This entry seeks a crystal with a substitution energy of 4.41 eV, within 0.20 eV, among 10 hydrogen-doped crystals. Each candidate is calculated in turn with r2SCAN+rVV10, using the unnamed plane-wave code.

Values of the change in volume per atom from earlier calculations are given for each candidate in the table below.

```
candidate,crystal structure,defect,change in volume (%)
PbTiO3,P4mm,"H-doped, cell of 30 atoms",-2.0
SrTiO3,cubic perovskite,"H-doped, cell of 40 atoms",0.2
LiNbO3,R3c,"H-doped, cell of 70 atoms",0.1
BaTiO3,R3m,"H-doped, cell of 35 atoms",-1.0
GeNi2O4,spinel,"H-doped, cell of 28 atoms",0.2
Ca2SiO4,I4/mmm,"H-doped, cell of 35 atoms",1.0
ZrSiO4,I4_1/amd,"H-doped, cell of 36 atoms",0.9
MoO3,P2_1/m,"H-doped, cell of 32 atoms",-0.3
Ga2O3,Ia-3,"H-doped, cell of 40 atoms",1.5
Ge,P6_3/mmc,"H-doped, cell of 48 atoms",-1.3
```

In earlier results for hydrogen-doped crystals, those with a larger change in volume per atom have mostly shown a higher substitution energy. The search makes use of this.

The search begins with H-doped Ca2SiO4, which gives 7.11 eV.

The result exceeds the target. The next candidate is therefore H-doped BaTiO3, whose change in volume per atom is smaller at -1.0 %, and it yields 4.39 eV.

With the target of 4.41 eV met within the tolerance, the search ends here, after two runs, with this crystal.